### Finding a target surface energy among films that contain indium

Among 9 films that contain indium, one with a surface energy of 0.232 J/m², within 0.010 J/m², was sought. Each candidate was calculated in turn with r2SCAN in VASP 6.6.1.

For each candidate, the mean nearest-neighbour distance from earlier calculations is given here.

```
candidate          crystal structure    film  mean nearest-neighbour distance (Å)
Ga3In2As4P(11-20)                R3m   6.1 Å                                2.447
AlIn2As3(010)                   Imm2  18.9 Å                                2.520
Ga2In2SbAs3(010)                  Cm   6.3 Å                                2.534
GaInAs2(11-20)                   R3m   6.2 Å                                2.491
Ga2InAs3(010)                   Imm2   6.2 Å                                2.478
GaIn2AsP2(010)                  Imm2   6.1 Å                                2.455
InCuTe2(110)                   I-42d   6.7 Å                                2.586
LiInSe2(010)                  Pna2_1  12.6 Å                                2.533
GaIn2Te3(100)                   C2/m  19.2 Å                                2.950
```

Candidates were chosen using a trend seen in earlier results for films that contain indium, where a larger mean nearest-neighbour distance mostly came with a lower surface energy.

The search began with GaInAs2(11-20), whose surface energy came out as 0.630 J/m². Being too high, this pointed to a crystal with a larger mean nearest-neighbour distance. The choice was GaIn2Te3(100), with 2.950 Å, and it gave 0.233 J/m². This was the crystal that had been looked for, and the search ended after two runs.